### Matching a target band gap within crystals that contain silicon

Which of 16 crystals that contain silicon reaches a band gap of 2.17 eV within 0.20 eV? We answer this by calculating each candidate in turn with PBEsol+D3(BJ) in SIESTA 5.4.2.

Each candidate already has a calculated mean nearest-neighbour distance, shown in the table.

| candidate | mean nearest-neighbour distance (Å) |
|---|---|
| Si3SnC4 (P-43m) | 1.9357 |
| GeSiC2 (P3m1) | 1.9089 |
| SiC (zinc blende) | 1.8849 |
| MgAl2SiO6 (P-3m1) | 1.8034 |
| Lu2Si2O7 (C2/m) | 1.7355 |
| SiGeSn2O8 (Pmmm) | 1.9132 |
| Si5SnN8 (Pm) | 1.7564 |
| MgSiP2 (I-42d) | 2.3151 |
| BaSi6N8 (Imm2) | 1.7875 |
| ZnSiN2 (R3m) | 1.7748 |
| SiO2 (P6_222) | 1.6174 |
| Si3GeO8 (Cmmm) | 1.7844 |
| In2Si2O7 (C2/m) | 1.7280 |
| SiC (wurtzite) | 1.8822 |
| Si3N4 (P6_3/m) | 1.7340 |
| SiSn3 (P-4m2) | 2.6645 |

Earlier results for crystals that contain silicon show that those with a larger mean nearest-neighbour distance mostly have a smaller band gap. This guides the choice of candidates.

Our first calculation, on Si3GeO8, returns 3.60 eV.

The result exceeds the target. We therefore pick SiGeSn2O8, whose mean nearest-neighbour distance is larger at 1.9132 Å, and obtain 0.64 eV.

From a linear estimate, the target lies at a mean nearest-neighbour distance of about 1.8466 Å. Among the candidates left, SiC (wurtzite) is closest with 1.8822 Å, giving 2.10 eV.

It is the crystal the search is after, so no further candidate is checked.